The task was to determine at which strain along [001] under uniaxial stress ZnGeAs2 (I-42d) has a mean nearest-neighbour distance of 2.477 Å to within 0.001 Å. I answered it with PBE runs in GPAW. Calculations can be carried out at -3, -2, -1 and 0 % and at no other setting.

I started at 0 % and obtained 2.480 Å. The last value was too high. Because stretching a crystal usually moves its atoms apart, I chose −1 % for the next run, and it gave 2.477 Å. The result lies within the tolerance of the target, so no further runs are needed.